### Adjustment of strain along [110] under uniaxial stress to reach a specified density for SnO2 (rutile)

This search addresses the strain along [110] under uniaxial stress at which SnO2 (rutile) attains a density of 6.927 g/cm³ (tolerance 0.008 g/cm³), using the unnamed code at the r2SCAN+rVV10 level. No settings other than -0.8, 0, +0.8 and +1.6 % were available for the calculations.

An initial run at 0 % yields 6.950 g/cm³.

+0.8 % was tried next, because the value so far was too high and stretching a crystal usually lowers its density. It gave 6.910 g/cm³. No setting meets the tolerance. The neighbouring settings 0 % and +0.8 % give results either side of the target of 6.927 g/cm³, but neither lies close enough. The nearer is +0.8 %, with 6.910 g/cm³, and a straight line between the two results reaches 6.927 g/cm³ at about +0.46 %.